We want the share of As replaced by Sb at which Ga2In3As2P3 (Cm) has a volume per atom of 26.358 Å³, to within 0.100 Å³. To find it we run PET-MAD-S 1.6 in UPET at several settings. Runs are possible only at 0, 25, 50, 75 and 100 %.

The first run, at 50 %, gives 25.713 Å³. Too low, but one point says nothing about the direction. A second run at 0 % gives 24.585 Å³. A linear estimate from the last two runs points to about 79 %. We run at the closest available setting, 75 %, and get 26.356 Å³. This is within the tolerance, and the search is complete after three runs.